Among 11 crystals that contain indium, one with a band gap of 1.274 eV, within 0.100 eV, is sought. The band gap is calculated for one candidate after another with PBEsol in Quantum ESPRESSO. For each candidate, the formation energy from earlier calculations is shown in the table.

```
candidate       structure  formation energy (eV/atom)
Sc6Al3GaIn2N12        P-1                      -1.284
Al2GaIn3P6           P3m1                      -0.334
Cs2LiInCl6           R-3m                      -1.744
Al3Ga2InAs4P2          P1                      -0.364
AlGa2In2As5          Imm2                      -0.272
In4As3P                Pc                      -0.197
GaIn2Sb3               Cc                      -0.086
InAg5SnSb            Pmm2                       0.031
In2SbAs             F-43m                      -0.111
GaInCd3O6             R3m                      -1.216
Sc2Al3In3O12           R3                      -2.632
```

Earlier results for crystals that contain indium indicate that a higher formation energy mostly comes with a smaller band gap, and the candidates are chosen with this in mind. For Al3Ga2InAs4P2, taken first, the band gap is found to be 0.876 eV. Too low a value is obtained, so the search moves to a lower formation energy. For GaInCd3O6, with -1.216 eV/atom, the result is 0.000 eV. The result for GaInCd3O6 moved away from the target, against the rule of thumb, so the formation energy is not all that counts. The search is continued. As the value is too low, Cs2LiInCl6 is calculated next, its formation energy being lower at -1.744 eV/atom. The result is 3.337 eV. With a straight line through the last two results, the target is placed at a formation energy of about -1.418 eV/atom. Of the candidates left, Sc6Al3GaIn2N12 is nearest, at -1.284 eV/atom, and the result is 1.313 eV. This crystal matches the target of 1.274 eV, and the search is stopped.